Using UPET 0.3.1 with PET-OMat-S, I looked for the strain along [11-20] under uniaxial stress at which the transverse strain of CdCN2 (R-3m) came to 0.24 %, allowing a deviation of 0.04 %. Runs were possible at -1.5, -0.75, +0.75 and +1.5 % and at no other settings.

The starting point was +1.5 %, and the run there gave -0.39 %. The result so far was too low, and a crystal that is stretched in one direction usually shrinks across it. That pointed to +0.75 % as the next setting, which gave -0.19 %. Drawing a straight line through the last two results put the target at roughly -0.86 %, so I ran the closest available setting, -0.75 %. It gave 0.22 %. That was within the tolerance of the target, so the search stopped there.